Picking a crystal with a set band gap from crystals that contain barium

Which of these 14 crystals that contain barium has a band gap of 4.757 eV, give or take 0.200 eV? One candidate at a time, WC calculations in SIESTA answer that. The crystal structures had been relaxed with r2SCAN before these calculations. The mean atomic mass is already known for every candidate, as listed below.

| candidate | structure | mean atomic mass (u) |
|---|---|---|
| BaSrTi2O6 | P4/mmm | 41.7 |
| BaSrZrHfO6 | P4mm | 59.1 |
| Ba2Bi | I4/mmm | 161.2 |
| BaSnO3 | cubic perovskite | 60.8 |
| Ba2YCu3O8 | P4/mmm | 48.7 |
| Ba2NbRuO6 | P4/mmm | 56.5 |
| Ba2TiSnO6 | Fm-3m | 53.7 |
| BaPtSi3 | I4mm | 83.3 |
| BaS | NiAs type | 84.7 |
| BaNbO3 | cubic perovskite | 55.6 |
| Ba3Si6N2O12 | P-3 | 34.8 |
| Ba2Sr7 | P-3m1 | 98.7 |
| Ba2TaBiO6 | Amm2 | 76.1 |
| Ba2SrSi6N2O12 | P3 | 32.6 |

To pick the next candidate, it helps that earlier results for crystals that contain barium show the band gap mostly falling as the mean atomic mass rises: a higher mean atomic mass tends to mean a smaller band gap.

A first run on BaPtSi3 yields 0.000 eV. That is too low, so a crystal with a lower mean atomic mass comes next: Ba2SrSi6N2O12, whose mean atomic mass is 32.6 u. It gives 4.767 eV. It falls within the tolerance, so the crystal has been found.